This workflow looks for the pressure that brings the volume per atom of Na (bcc) to 19.5 Å³, allowing a deviation of 1.0 Å³, and answers the question with PBEsol calculations in the unnamed plane-wave code. No runs can be made between the listed settings, which are -1, 0, 3, 15, 30, 50 and 100 GPa.

At 30 GPa, the starting point, the result is 16.0 Å³. It is known that pressure lowers the volume per atom. With the value so far too low, the workflow continues on the side this indicates and calculates 3 GPa, which yields 28.4 Å³. The linear estimate from the last two runs is about 22.4 GPa. Taking the nearest available setting, 15 GPa, the calculation gives 19.7 Å³. The run at 15 GPa gives 19.7 Å³, which meets the target of 19.5 Å³. In total, three runs were needed.

For reference, the runs described so far are listed below in the order in which they were performed.

\begin{tabular}{lr}
\hline
pressure (GPa) & volume per atom (Å³) \\
\hline
30 & 16.0 \\
3 & 28.4 \\
15 & 19.7 \\
\hline
\end{tabular}